A search was undertaken among 9 crystals of four elements for a shear modulus of 23.3 GPa, within 2.0 GPa. Candidates are treated individually, with PET-MAD-S 1.6 in UPET. The mean nearest-neighbour distance of each candidate is known from earlier calculations and is listed below.

| candidate | structure | mean nearest-neighbour distance (Å) |
|---|---|---|
| Si4Ge4SnPb3 | P1 | 2.50 |
| Ga5AsP2N2 | Cm | 2.09 |
| LuAlGa2S6 | R3 | 2.41 |
| ZrSi3Ge2C2 | P3m1 | 2.12 |
| Mg2GeSnN4 | Pc | 1.94 |
| Al3GaB2P6 | Cm | 2.15 |
| LuScInN3 | I4mm | 2.27 |
| ZrSnSe2S2 | Cm | 2.61 |
| Ba2Zr2N3F3 | P4mm | 2.24 |

The choice among the candidates draws on earlier results for crystals of four elements, in which those with a larger mean nearest-neighbour distance mostly have a lower shear modulus. The first candidate is Mg2GeSnN4, whose shear modulus comes out as 77.7 GPa. The last result is too high, so a crystal with a larger mean nearest-neighbour distance was taken next: LuScInN3, with a mean nearest-neighbour distance of 2.27 Å. It gave 130.6 GPa. Against expectation, the value for LuScInN3 lies further from the target, so the mean nearest-neighbour distance cannot account for everything. The search is continued nonetheless. Since the value exceeds the target, the next candidate was chosen with a larger mean nearest-neighbour distance. This is ZrSnSe2S2, at 2.61 Å, and the result was 23.2 GPa. This identifies the crystal sought, and no further candidates need to be examined.